We sought the pressure at which the lattice parameter c of Ga3InSb4 (Amm2) reaches 12.49 Å within 0.01 Å, using r2SCAN calculations in VASP. Calculations are available only at the following settings: 0, 1, 2 and 4 GPa.

An initial calculation at 2 GPa yields 12.34 Å. Because pressure usually shortens the lattice parameters, a value that is too low indicates on which side the target lies. The next run was therefore made at 1 GPa and yielded 12.41 Å. A straight line through the last two runs reaches the target at about -0.1 GPa. The nearest available setting, 0 GPa, gives 12.49 Å. At 0 GPa, the result of 12.49 Å lies within the tolerance, and the search ends after three runs.